The question is which of 12 crystals of two elements reaches a bulk modulus of 110 GPa within 8 GPa. Calculations with PBEsol in VASP 6.6.1 address one candidate at a time. The volume per atom of each candidate is known from earlier calculations:

| candidate | structure | volume per atom (Å³) |
|---|---|---|
| TaNi3 | I4/mmm | 11.9 |
| YN | rock salt | 14.3 |
| Al3Sn | Cmmm | 19.2 |
| AgW4 | I4/mmm | 16.0 |
| Hf2Cd | I4/mmm | 20.9 |
| PdSi | Pmmn | 13.9 |
| GeSn | C2/m | 22.5 |
| WSe3 | P6/mmm | 31.8 |
| Bi3Sb | Pm | 33.5 |
| Cs2O | R-3m | 33.8 |
| Al5Pt | I4/mcm | 16.7 |
| NaIn3 | Cu3Au type | 24.7 |

Guide for the choice: in earlier results on crystals of two elements, those with a larger volume per atom mostly had a lower bulk modulus. Candidate 1, Bi3Sb: bulk modulus 40 GPa. That is too low. Next comes a crystal with a smaller volume per atom: NaIn3, at 24.7 Å³. It gives 35 GPa. The result for NaIn3 moved away from the target, against the rule of thumb. Volume per atom is not all that counts. The search continues. Because the result lies below the target, the choice falls on a crystal with a smaller volume per atom, namely Al5Pt (16.7 Å³). The calculated value is 111 GPa. This is the crystal that was sought. The search ends.